# Finding the biaxial strain in the (001) plane at which Ta3Mo (P4/mmm) reaches a set density

I want the biaxial strain in the (001) plane that brings the density of Ta3Mo (P4/mmm) to 16.147 g/cm³, within 0.020 g/cm³, and I find it through LDA calculations in VASP. The workflow only runs at a fixed set of settings, so I can choose among -2.25, -1.5, -0.75 and 0 % and no other values.

I start at −2.25 %, which gives 16.252 g/cm³. The value so far is too high. Since stretching a crystal usually lowers its density, I moved to −0.75 %, which gave 16.014 g/cm³.

From the last two runs, a linear estimate gives roughly −1.59 %. I use −1.5 %, as close as the settings allow, and get 16.134 g/cm³. The value is within the tolerance, which completes the search in three runs.

All runs described so far are summarized below, listed in the order they were made.

<table>
<tr><th>strain (%)</th><th>density (g/cm³)</th></tr>
<tr><td>−2.25</td><td>16.252</td></tr>
<tr><td>−0.75</td><td>16.014</td></tr>
<tr><td>−1.5</td><td>16.134</td></tr>
</table>